The question is simple to state: what biaxial strain in the (100) plane gives NbO2 (C2/m) a volume per atom of 14.09 Å³, to within 0.01 Å³? Calculations with SevenNet-l3i5 in SevenNet provide the answer. The settings at which I am able to carry out runs are -1.2, 0, +1.2 and +2.4 %.

The first run, at 0 %, gives 14.04 Å³.

My result is too low at this point. Since stretching a crystal usually gives it more volume, the next setting should be +1.2 %. It gives 14.09 Å³.

The result is close enough to the target, so I end the search after two runs.